**Finding the strain along [110] under uniaxial stress that gives C (diamond) a desired minimum direct gap**

The question here is at which strain along [110] under uniaxial stress the minimum direct gap of C (diamond) reaches 6.4 eV, within 0.1 eV. Calculations with GLLB-SC in GPAW are used to answer it. The crystal structures had been relaxed beforehand with r2SCAN. Calculations are available only at the following settings: -2.4, -1.6, -0.8 and 0 %.

We begin at 0 % and obtain 7.0 eV. Starting at the limit of the range, the first run gave too high a value. The remaining settings all lie on one side of it. Of these, −1.6 % comes next. Its run gives 6.7 eV. Since the last step helped but fell short, we take a further step to −2.4 %, which gives 6.5 eV. This is within the tolerance, so the search ends here after three runs.